Finding the biaxial strain in the (100) plane at which InB2N3 (Cmc2_1) attains a chosen minimum direct gap

Using r2SCAN in the unnamed code, I searched for the biaxial strain in the (100) plane at which the calculated minimum direct gap of InB2N3 (Cmc2_1) equals 0.946 eV to within 0.040 eV. Calculations can be carried out only at the following settings: -1.5, -0.75, 0, +0.75 and +1.5 %.

The first run, at 0 %, gave 1.358 eV. The result is too high, but one point cannot show the direction of change, so I added a run at +0.75 %. This gave 1.146 eV.

The last two runs, joined by a straight line, point to about +1.46 %. At +1.5 %, the closest available setting, I obtained 0.938 eV. With this value inside the tolerance, I stopped the search after three runs in total.